To identify a crystal with a Young's modulus of 14.5 GPa (tolerance 1.0 GPa) among 8 crystals of space group Cm that contain sulfur, SevenNet-0+D3(BJ) calculations were run in SevenNet for one candidate at a time.

For each candidate, the volume per atom was already available from earlier calculations and is listed here.

```
candidate   volume per atom (Å³)
ZrTi3S4O4                  18.64
Hf4SN4O                    19.86
In3Se2S                    28.49
In6Se5S                    29.17
Li3PSe3S                   20.93
BiSb3Te3S3                 27.93
Hf3Se2S4                   22.16
AlGaS3                     18.77
```

Candidates were selected using the trend found earlier for crystals of space group Cm that contain sulfur: a larger volume per atom mostly came with a lower Young's modulus.

1. The search began with ZrTi3S4O4, which gave 38.8 GPa.
2. The result was too high, so a crystal with a larger volume per atom was chosen next: Li3PSe3S, with a volume per atom of 20.93 Å³. It gave 14.2 GPa.

This value agreed with the target of 14.5 GPa within the tolerance, and the crystal was taken as the one sought.